For CdSnO2 (P4/nmm), the pressure giving a lattice parameter a of 4.0820 Å, within 0.0010 Å, was sought. The runs used rVV10 in VASP 6.6.1. Runs were available for 0, 0.5, 1, 1.5 and 2 GPa, and only for these.

The first run, at 1 GPa, gave 4.0896 Å. 1.5 GPa was run next and gave 4.0824 Å. It lay on the side indicated by physics, since pressure usually shortens the lattice parameters and the value so far had been too high. With this the target of 4.0820 Å was met within the tolerance, and the search stopped.